At which strain along [100] under uniaxial stress does the volume per atom of YRu2ReSi2 (Cmmm) come to 16.33 Å³, within 0.02 Å³? This is determined here with PBE calculations carried out in VASP. It should be kept in mind that the runs are restricted to the settings -2, -1, 0, +1 and +2 %.

At 0 %, the first run gives a value of 16.40 Å³. So far the value is too high. Since stretching a crystal usually gives it more volume, the next setting should lie on the side that corrects this, and -1 % was chosen. It gave 16.32 Å³. This is close enough to the target to end the search, which took two runs in total. By interpolation between the calculated results, exactly 16.33 Å³ would correspond to a setting of about -0.88 %.